## A search among crystals that contain bismuth for a given elastic constant C12

The task is to find, among 12 crystals that contain bismuth, a crystal with an elastic constant C12 of 34.81 GPa, within 4.00 GPa. Candidates are calculated one at a time with SevenNet-l3i5 in SevenNet 0.13.0. For each candidate, the formation energy from previous calculations is given in the table below.

```
candidate,formation energy (eV/atom)
GaBiTeO6 (P312),-1.36
Ti6BiSb (P-6m2),-0.26
Ga4BiSb3 (P-4m2),-0.09
Ga2InBiO6 (P-3m1),-1.56
Hf6BiSb (P-6m2),-0.13
Sc2AlBi3 (P-6m2),-0.30
GaInBi2 (P4_2/nmc),0.05
Zr6BiSb (P-6m2),-0.30
RbBiF4 (R-3m),-2.63
AlIn3Bi2P2 (R3m),-0.03
AlInBiAs (R3m),-0.10
YCd4BiO4 (P4/mmm),-1.22
```

The choice of candidates follows a trend seen in earlier results for crystals that contain bismuth, where a higher formation energy mostly goes with a lower elastic constant C12.

First, Zr6BiSb is calculated. Its elastic constant C12 is 95.75 GPa.

The value lies above the target, so GaInBi2, whose formation energy is higher at 0.05 eV/atom, is calculated next. It gives 24.03 GPa.

A straight line through the last two results puts the target at a formation energy of about 0.00 eV/atom. Of the remaining candidates, AlIn3Bi2P2 comes nearest (−0.03 eV/atom) and gives 31.09 GPa.

This crystal therefore meets the criterion, and the search stops after three runs.